Search over strain along [110] under uniaxial stress for a target transverse strain of GaP (zinc blende)

Calculations with PBEsol in Quantum ESPRESSO 7.5 are used to find the strain along [110] under uniaxial stress at which the transverse strain of GaP (zinc blende) comes to 0.225 %, within 0.050 %. Only the settings -2, -1, +1 and +2 % are available for the runs.

A first run was made at +1 %, giving -0.237 %. With the value so far being too low, the search is moved towards -2 %, because a crystal that is stretched in one direction usually shrinks across it. This run gives 0.457 %. According to a straight line through the last two points, the target lies at about -1.0 %. A run at the nearest setting, -1 %, yielded 0.227 %. The tolerance is met, so the search is ended here.